# Tuning the mean nearest-neighbour distance of WSnO5 (Pmm2) by pressure

Goal: find the pressure at which WSnO5 (Pmm2) has a mean nearest-neighbour distance of 1.876 Å, within 0.001 Å. We use r2SCAN calculations in VASP 6.6.1. The data set covers 0, 4, 8 and 12 GPa and no other settings.

First run: at 0 GPa, 1.884 Å. So far the result is too high. We know that pressure usually brings the atoms closer together. This points to 8 GPa, which gives 1.869 Å. The last two runs give a linear estimate of about 4.3 GPa. The next run is at 4 GPa, the nearest available setting. It gives 1.876 Å. That is within the tolerance. In total the search took three runs.